The question was what biaxial strain in the (001) plane brings the density of LaAl2Ni (Cmmm) to 5.22 g/cm³, give or take 0.01 g/cm³. I searched for the answer with PBEsol in Quantum ESPRESSO. Of all the settings, only -0.75, 0, +0.75 and +1.5 % are open to me for runs.

At 0 %, the first result was 5.27 g/cm³. The last result was too high, and since stretching a crystal usually lowers its density, +1.5 % was the sensible next setting. That run gave 5.18 g/cm³. The last two runs, joined by a straight line, point to about +0.83 %. I went with +0.75 %, the closest I could do, which gave 5.22 g/cm³. This meets the target of 5.22 g/cm³ within the tolerance, and I ended the search after three runs.